**Locating a crystal of a given effective electron mass among crystals of space group Fm-3m that contain oxygen**

Among 8 crystals of space group Fm-3m that contain oxygen, we look for an effective electron mass of 0.57 mₑ, within 0.02 mₑ, and run LDA in Quantum ESPRESSO on one candidate at a time.

The table below lists the minimum direct gap of every candidate from earlier calculations.

| candidate | minimum direct gap (eV) |
|---|---|
| HfTiPb2O6 | 2.5 |
| BaSrZr2O6 | 3.2 |
| SrTi2SnO6 | 1.5 |
| Ba2ZrTiO6 | 2.4 |
| Mg2HfTiO6 | 1.2 |
| HfTiSn2O6 | 1.7 |
| HfTiGe2O6 | 1.8 |
| Ba2TaBiO6 | 2.6 |

Earlier results for crystals of space group Fm-3m that contain oxygen show that those with a larger minimum direct gap mostly have a larger effective electron mass. This guides the choice of candidates.

The first candidate is Ba2TaBiO6, and its effective electron mass comes out as 0.74 mₑ. The result exceeds the target. We therefore pick HfTiGe2O6, whose minimum direct gap is smaller at 1.8 eV, and obtain 0.27 mₑ. A linear estimate from the last two results suggests a minimum direct gap of about 2.3 eV. Among those left, Ba2ZrTiO6 is nearest, at 2.4 eV. Its result is 0.57 mₑ. This crystal meets 0.57 mₑ, and the search concludes.